### Identification of a crystal with a target minimum optical phonon frequency among crystals of space group R3m

Among 12 crystals of space group R3m, the one with a minimum optical phonon frequency of 99.4 cm⁻¹, within 3.0 cm⁻¹, was sought. The minimum optical phonon frequency was calculated for one candidate at a time at the SevenNet-l3i5 level with SevenNet 0.13.0.

The following table lists the candidates together with their bulk modulus, taken from earlier calculations.

| candidate | bulk modulus (GPa) |
|---|---|
| ZrTaSiC | 173.3 |
| In4BiAsP2 | 42.9 |
| Lu3GaInN5 | 192.1 |
| InBSb2 | 43.5 |
| Al3Ga2Sb2P3 | 62.9 |
| MgGa3InCdO8 | 149.8 |
| Zr4SeS7 | 38.5 |
| ZrHfSiC | 159.3 |
| HfTi3TaN5 | 268.3 |
| Ti4VCN4 | 279.1 |
| CoRuSi2Sb2 | 133.5 |
| CrMoSiC | 195.3 |

Earlier results for crystals of space group R3m show that those with a higher bulk modulus mostly have a higher minimum optical phonon frequency. This trend was used to guide the choice of candidates. The search was started with ZrHfSiC, giving 125.1 cm⁻¹. Since the value exceeded the target, Al3Ga2Sb2P3, with a lower bulk modulus of 62.9 GPa, was calculated next, yielding 42.3 cm⁻¹. Fitting a straight line to the last two results pointed to a bulk modulus of about 129.4 GPa. Next was CoRuSi2Sb2, with 133.5 GPa, the nearest available. Result: 75.7 cm⁻¹. As the value was too low, MgGa3InCdO8 was taken next because of its higher bulk modulus of 149.8 GPa. A value of 97.6 cm⁻¹ was obtained. Since this result lies within the tolerance, the search was concluded with this crystal.